Finding the volume per atom that gives Se (bcc) the wanted pressure

For Se (bcc), the pressure is to be brought to −4.9 GPa, within 0.7 GPa, by varying the volume per atom. Calculations with BLYP in VASP supply the values. No setting other than 19.968, 22.691, 23.599 and 25.414 Å³ is available for a run.

Starting at 22.691 Å³, the calculation returns 0.3 GPa.

The value so far is too high. Since a smaller volume means a higher pressure, the next setting is 25.414 Å³. It gives −4.5 GPa.

This meets the tolerance. The search is complete.